Searching among crystals of space group P1 for a chosen volume per atom

There are 13 crystals of space group P1 to choose from, and the target is a volume per atom of 10.74 Å³, within 0.60 Å³. Each candidate gets its own SevenNet-l3i5+D3(BJ) calculation in SevenNet.

Known values of mean atomic mass for all candidates are collected below.

\begin{tabular}{lr}
\hline
candidate & mean atomic mass (u) \\
\hline
Al4GaIn3N8 & 39.6 \\
AlGaIn2P4 & 56.3 \\
ZrSi4GeN8 & 27.7 \\
ZrTi2Si3O12 & 25.7 \\
Al2GaInN4 & 36.8 \\
Al5Ga2InSb4As4 & 73.5 \\
GeSnSe2S2 & 68.9 \\
AlInPO5 & 31.6 \\
Si11GeN16 & 21.6 \\
Mo3Se2S4 & 63.8 \\
Al5GaIn2Sb4As4 & 76.3 \\
Si2Sb2Te3S3 & 77.9 \\
GaAlAs2 & 61.6 \\
\hline
\end{tabular}

For crystals of space group P1, earlier calculations suggest that the volume per atom is mostly larger when the mean atomic mass is higher. The choice of candidates follows that trend.

1. First up is Mo3Se2S4, with a result of 18.16 Å³.
2. Since the value is above the target, Al4GaIn3N8 follows, its mean atomic mass of 39.6 u being lower. It returns 12.37 Å³.
3. Going by a straight line through the last two results, the target should sit at a mean atomic mass of about 32.8 u. Next comes AlInPO5 (31.6 u), giving 11.84 Å³.
4. Too high, then. Next is ZrSi4GeN8, whose mean atomic mass of 27.7 u is lower, and it yields 10.74 Å³.

This is the crystal the search was looking for, found after four runs.